Among 12 crystals that contain hydrogen, find one with a band gap of 0.8 eV (tolerance 0.2 eV). Calculations: PBE+D3(BJ) in VASP, one candidate per run. The table gives the mean atomic mass, known beforehand for all candidates.

| candidate | mean atomic mass (u) |
|---|---|
| AlHO2 (Pmn2_1) | 15 |
| TaVH2S6 (R3) | 43 |
| SrH2 (fluorite) | 30 |
| Ba2CaSnH8 (P4mm) | 37 |
| AsHO3 (R-3) | 25 |
| LiP2HO6 (R32) | 17 |
| CaYH2N (P-6m2) | 29 |
| RbBH8O7 (P-1) | 13 |
| NiSnH3 (Cmcm) | 36 |
| Mg3H4Se5 (P-3m1) | 39 |
| LiH2N (I-4) | 6 |
| NaGaH4O4 (P2/m) | 16 |

Going by past results for crystals that contain hydrogen, those with a higher mean atomic mass mostly show a smaller band gap, and the candidate is chosen accordingly.

First candidate AsHO3, result 2.7 eV. Above the target. A higher mean atomic mass is tried with Ba2CaSnH8 (37 u), which gives 0.0 eV. Too low. A lower mean atomic mass should help, so the next candidate is SrH2, with a mean atomic mass of 30 u. It gives 0.8 eV. This crystal fits, so the search stops.